For GaS (P6_3/mmc), where does the electron affinity hit 3.90 eV, to within 0.01 eV, as we vary the number of layers? We find out with PBE+D3(BJ) in VASP 6.6.1. We're limited here, because the only settings available for a run are 1, 2, 3 and 4 layers.

First we try 1 layer. That gives 3.69 eV. An extreme setting was tried first, and its value is too low. The search therefore moves to the remaining side, starting with 3 layers, which yields 3.91 eV. That meets the target. At 3 layers we have 3.91 eV, and it took two runs to get there.